At what pressure does Sc2GaIn2N5 (R3m) have a minimum direct gap of 2.19 eV, within 0.03 eV? PBEsol runs in SIESTA are used to find out. The available settings are 0, 5, 10 and 20 GPa, and nothing in between can be run.

A first calculation at 0 GPa returns 1.84 eV. Already at an end of the range, the first run gave a value that is too low. That leaves settings on one side only. Next is 5 GPa, which gives 2.02 eV. From the last two runs, a linear estimate gives roughly 9.7 GPa. 10 GPa is the nearest setting on offer, and it yields 2.18 eV. That is within the tolerance of the target, so the search ends.